## A crystal with a set volume per atom, chosen from crystals that contain lithium

One candidate at a time, PBE calculations in VASP give the volume per atom of 11 crystals that contain lithium, with the aim of reaching 37.096 Å³ within 0.800 Å³. For every candidate, the mean atomic mass is known in advance. The values are as follows.

```
candidate           mean atomic mass (u)
Li2AgSb (Cmcm)                     60.88
Na3Li3Sb2 (P3m1)                   41.66
LiZn2InSe4 (I-42m)                 71.05
Li2WSnS6 (R3)                      50.88
LiAgSiO3 (Pmm2)                    31.82
Cs2LiLaBr6 (Fm-3m)                 89.11
LiAl2FeNi2 (Pm)                    39.02
Ba2LiOsO6 (Fm-3m)                  56.78
LiZrNbCu (Pmm2)                    63.65
Na3LiBr4 (P-43m)                   49.44
Li3Zn (Fm-3m)                      21.55
```

Since earlier results for crystals that contain lithium show a higher mean atomic mass mostly going with a larger volume per atom, the mean atomic mass is used to guide the choice.

The first candidate is Na3LiBr4, and its volume per atom comes out as 33.334 Å³.

The result is too low. Turning to a higher mean atomic mass, the next candidate is Ba2LiOsO6 (56.78 u), which gives 13.784 Å³.

Contrary to the rule of thumb, Ba2LiOsO6 lies further from the target, which shows that the mean atomic mass alone does not decide the result. The search goes on. With the value too low, a candidate with a higher mean atomic mass follows. Cs2LiLaBr6, whose mean atomic mass is 89.11 u, gives 37.400 Å³.

This matches the target of 37.096 Å³, so the search stops with this crystal.